For LiNbO3 (R3c), the question is which biaxial strain in the (0001) plane gives a density of 4.61 g/cm³ within 0.01 g/cm³. It is answered with PBE calculations, run in Quantum ESPRESSO. For this question the available settings are -1.5, -0.75, 0, +0.75 and +1.5 %. No other values can be computed.

A first run is made at 0 %. It gives 4.52 g/cm³.

It is known that stretching a crystal usually lowers its density. As the value obtained so far is too low, the search moves to -1.5 %, and the result there is 4.61 g/cm³. The target, 4.61 g/cm³, is reached within the tolerance, so the search ends.